The aim is a crystal among 14 crystals of space group R3m whose volume per atom is 22.92 Å³, within 0.80 Å³. The volume per atom is obtained with PBEsol in VASP 6.6.1 for one candidate after another.

Below, each candidate is listed with its known mean atomic mass.

```json
[
  {"candidate": "RbK2Au3Sb2", "mean atomic mass (u)": 124.76},
  {"candidate": "AuSbAsI", "mean atomic mass (u)": 130.14},
  {"candidate": "LuYZn17", "mean atomic mass (u)": 72.39},
  {"candidate": "SrHfBiSb", "mean atomic mass (u)": 149.21},
  {"candidate": "MnCoN2", "mean atomic mass (u)": 35.47},
  {"candidate": "CaHfO2F2", "mean atomic mass (u)": 48.09},
  {"candidate": "GaAuTeSe", "mean atomic mass (u)": 118.32},
  {"candidate": "YAlB2N4", "mean atomic mass (u)": 24.19},
  {"candidate": "ZnSnBi2", "mean atomic mass (u)": 150.51},
  {"candidate": "Y2ScAl2N5", "mean atomic mass (u)": 34.68},
  {"candidate": "InAgPt3O8", "mean atomic mass (u)": 71.99},
  {"candidate": "GaB4P2N3", "mean atomic mass (u)": 21.69},
  {"candidate": "ZrHf2PC", "mean atomic mass (u)": 98.24},
  {"candidate": "Mg2Cd2HgSe5", "mean atomic mass (u)": 86.89}
]
```

For crystals of space group R3m, earlier results link the mean atomic mass to the volume per atom: where the mean atomic mass is higher, the volume per atom is mostly larger. The choice of candidates follows this.

1. For SrHfBiSb, the first candidate, the volume per atom comes out as 29.77 Å³.
2. Since the value is above the target, GaAuTeSe is chosen for its lower mean atomic mass of 118.32 u. Its result is 27.13 Å³.
3. A linear estimate from the last two results gives a mean atomic mass of about 69.06 u. Of the remaining candidates, InAgPt3O8 (71.99 u) is closest. It yields 12.72 Å³.
4. A straight line through the last two results puts the target at a mean atomic mass of about 104.78 u. ZrHf2PC comes nearest among those left, at 98.24 u, and gives 16.76 Å³.

The results so far and the rule guiding the search place the wanted crystal at a mean atomic mass between 98.24 u and 118.32 u. No untried candidate falls in this range. The closest result was that of GaAuTeSe, at 27.13 Å³.